At which biaxial strain in the (001) plane does the volume per atom of BAsO4 (I-4) come to 11.159 Å³, within 0.040 Å³? We answer this with calculations using PBEsol in GPAW 26.7.0. The setup permits runs at -3, -1.5, 0, +1.5 and +3 %. No intermediate or further settings enter the calculation.

At 0 %, the first calculation yields 11.548 Å³.
So far the value is too high. We know that stretching a crystal usually gives it more volume. The next run therefore uses -1.5 % and returns 11.347 Å³.
A linear estimate from the last two runs places the target near -2.9 %. We run at -3 %, the closest setting available, and obtain 11.144 Å³.
With this result inside the tolerance around the target of 11.159 Å³, the search concludes after three runs.